Using CHGNet 0.3.0 in the chgnet package, I searched for the biaxial strain in the (111) plane at which the density of ZnS (zinc blende) equals 4.038 g/cm³, within a tolerance of 0.004 g/cm³. Please keep in mind that the runs are restricted to -1, -0.5, 0, +0.5 and +1 %.

The first run, at 0 %, gave 4.003 g/cm³. It is known that stretching a crystal usually lowers its density. As the value was too low, the next run used -0.5 %, and the result was 4.024 g/cm³.

A linear estimate from the last two runs places the target at about -0.83 %. I ran the nearest available setting, -1 %, and obtained 4.046 g/cm³. No setting meets the requirement. The target of 4.038 g/cm³ lies between the results for -1 % and -0.5 %, which are neighbouring settings, but neither result is within the tolerance. The closer of the two is -1 %, with 4.046 g/cm³. A straight line between the two results reaches 4.038 g/cm³ at about -0.82 %.